The task is to find, among 9 crystals that contain carbon, a crystal with a minimum direct gap of 2.4 eV, within 0.1 eV. Candidates are calculated one at a time with r2SCAN in GPAW 26.7.0. The crystal structures had been relaxed beforehand with PBEsol. Each candidate is listed below with its mean atomic mass, which is already known.

```
candidate	structure	mean atomic mass (u)
TiSiC2	R3m	25
ZrSiC2	P3m1	36
SiC7	P3m1	14
ZrSiC2	R3m	36
Si3CO8	C2	19
SiPbC2	R3m	65
CuCNO	R3m	26
CsY2AsC	P4mm	80
HfSiC2	R3m	58
```

Earlier results for crystals that contain carbon show that a higher mean atomic mass mostly comes with a smaller minimum direct gap. This trend guides the choice of candidates. Candidate 1 is ZrSiC2 (P3m1), and the result is 0.5 eV. This is below the target, so the next candidate has a lower mean atomic mass: SiC7, with a mean atomic mass of 14 u. It gives 3.5 eV. Since the value exceeds the target, a crystal with a higher mean atomic mass is chosen next. This is CuCNO, at 26 u, which gives 2.4 eV. The result agrees with the target of 2.4 eV within the tolerance. The search ends with this crystal.